Using r2SCAN in VASP 6.6.1, we determine the biaxial strain in the (0001) plane at which NiRu (R-3m) attains a density of 10.66 g/cm³, to within 0.03 g/cm³. We compute this quantity only at 0, +1, +2 and +3 %.

At 0 %, the calculation yields 10.87 g/cm³.

The value so far is too high. Since stretching a crystal usually lowers its density, the next run uses +1 %, which gives 10.72 g/cm³.

This moves toward the target without reaching it. A further step to +2 % gives 10.57 g/cm³.

Between +1 % and +2 %, two adjacent settings, the result passes through the target of 10.66 g/cm³ without either run landing within the tolerance. The better of the two is +1 %, at 10.72 g/cm³. A linear estimate puts the crossing at roughly +1.4 %.